The question is which of 12 crystals that contain indium reaches a formation energy of -0.485 eV/atom, give or take 0.050 eV/atom. Each candidate gets its own PBE+rVV10L calculation in VASP.

For each candidate, the volume per atom is already known from earlier calculations, as shown in the table.

| candidate | volume per atom (Å³) |
|---|---|
| InBi (Pmmn) | 30.039 |
| ZnCrInFe (P4mm) | 15.143 |
| Al3InN4 (Pm-3m) | 9.781 |
| YGaInN3 (P3m1) | 12.400 |
| In2SbAs (P4mm) | 26.204 |
| Ti3InN4 (Pm-3m) | 10.463 |
| Sc3InN4 (Pm-3m) | 11.844 |
| InPt3 (Cu3Au type) | 16.397 |
| InSe (NiAs type) | 25.648 |
| InBSbP (R3m) | 22.068 |
| In2SbAs (R3m) | 32.460 |
| InP3 (R-3m) | 20.273 |

Looking at earlier results for crystals that contain indium, we see that a larger volume per atom usually comes with a higher formation energy. That tells us where to look.

We begin with InPt3 and get a formation energy of -0.365 eV/atom. The value being too high, the search turns to ZnCrInFe, which has a smaller volume per atom (15.143 Å³). Its calculated value is 0.279 eV/atom. So ZnCrInFe took us further from the target, even though volume per atom said otherwise. Volume per atom is only a rough guide, and the search continues. Since the result is above the target, we pick Al3InN4 with its smaller volume per atom of 9.781 Å³. That gives -0.684 eV/atom. Fitting a straight line through the last two results, we'd want a volume per atom of roughly 10.889 Å³. Ti3InN4 comes closest among the rest at 10.463 Å³. It gives -1.070 eV/atom. So Ti3InN4 took us further from the target, even though volume per atom said otherwise. Volume per atom is only a rough guide, and the search continues. Since the result is below the target, we pick YGaInN3 with its larger volume per atom of 12.400 Å³. That gives -0.504 eV/atom. This crystal fits, and the search ends after five runs.